This search looks for an elastic constant C11 of 79.55 GPa, within 6.00 GPa, among 11 crystals that contain zinc. Each candidate is calculated in turn with SevenNet-0 in SevenNet. Previous calculations provide the mean nearest-neighbour distance for all candidates. The table below collects them.

\begin{tabular}{lr}
\hline
candidate & mean nearest-neighbour distance (Å) \\
\hline
YZnGaO4 (R3m) & 2.0103 \\
BaZn (CsCl type) & 3.5670 \\
MgZnCu2O4 (P3m1) & 1.9730 \\
Mg2ZnCuO4 (P-6m2) & 2.0428 \\
ZnNiTe2 (P-3m1) & 2.6762 \\
ZrZnCu2Se4 (I-42m) & 2.4722 \\
Zn3O4 (Fd-3m) & 2.0024 \\
Zn2AlGa3O8 (R-3m) & 1.9727 \\
LiY3Zn2Pd2 (R-3m) & 2.7718 \\
ZnIn6SiN8 (P3m1) & 1.9972 \\
MgZn5Cd2Se8 (P3m1) & 2.5189 \\
\hline
\end{tabular}

Previous results on crystals that contain zinc indicate that the elastic constant C11 is mostly lower where the mean nearest-neighbour distance is larger. The search relies on this trend. We start with ZnIn6SiN8, which gives 194.81 GPa. The value lies above the target, so we move to a larger mean nearest-neighbour distance. LiY3Zn2Pd2 has 2.7718 Å and gives 71.43 GPa. A linear estimate from the last two results suggests a mean nearest-neighbour distance near 2.7208 Å. The closest remaining candidate is ZnNiTe2, with 2.6762 Å. Its result is 79.95 GPa. This crystal is therefore the one sought, and the search ends.